### Target Fermi velocity for WMo (R-3m): a search over pressure

The aim of this search is to find the pressure at which the Fermi velocity of WMo (R-3m) reaches 7.002 ×10⁵ m/s, within 0.008 ×10⁵ m/s. Each setting is checked by a calculation with PBEsol in VASP 6.6.1. The available settings are 0, 3, 6 and 12 GPa, and runs at any other setting are not possible.

At 0 GPa, the starting point, the result is 6.844 ×10⁵ m/s. With the starting setting at the edge of what is available and its result below the target, the search can only proceed in one direction. It moves to 6 GPa, where the calculation returns 6.930 ×10⁵ m/s.

Following a straight line through the previous two runs, the target should lie near 11.0 GPa. The nearest setting that can be used is 12 GPa, and it yields 7.005 ×10⁵ m/s. This meets the target within the allowed tolerance, and the search ends with three runs in total.

Each run mentioned above appears in the table below, listed in the order of execution.

```
pressure (GPa)  mean Fermi velocity (×10⁵ m/s)
0                                        6.844
6                                        6.930
12                                       7.005
```